Which of 12 films that contain aluminium has an electron affinity of 4.972 eV, within 0.100 eV? The electron affinity is calculated for one candidate at a time with HSE06 in VASP. The crystal structures were relaxed with LDA before these calculations.

The table below lists the band gap of each candidate, taken from earlier calculations.

| candidate | crystal structure | film | band gap (eV) |
|---|---|---|---|
| AlAs(10-10) | wurtzite | 3.4 Å | 3.25 |
| AlP(110) | zinc blende | 5.8 Å | 1.05 |
| AlB3As2P2(11-20) | R3m | 8.5 Å | 1.11 |
| YScAlN3(11-20) | P3m1 | 9.5 Å | 1.98 |
| AlGaPN(11-20) | P3m1 | 8.6 Å | 2.08 |
| Al2BiAs(11-20) | R3m | 8.4 Å | 1.21 |
| Al3BAs4(11-20) | R3m | 7.7 Å | 1.54 |
| Sc2AlN3(001) | Cmcm | 8.7 Å | 1.80 |
| ScAlN2(110) | P4/mmm | 12.8 Å | 2.34 |
| AlSb(110) | zinc blende | 6.5 Å | 0.31 |
| Al2PN(11-20) | P3m1 | 5.2 Å | 2.36 |
| Al5InSb6(10-10) | P31m | 19.6 Å | 1.44 |

Since earlier results for films that contain aluminium show a smaller electron affinity mostly where the band gap is larger, the candidates are chosen with this in mind.

Starting with Al2PN(11-20), the calculation gives 3.498 eV.

Too low. Moving to a smaller band gap, the next choice is Al5InSb6(10-10) (1.44 eV), which yields 3.715 eV.

Since the result is too low, the next candidate has a smaller band gap. AlSb(110), with 0.31 eV, gives 4.950 eV.

That is close enough to 4.972 eV, so the search stops after three runs.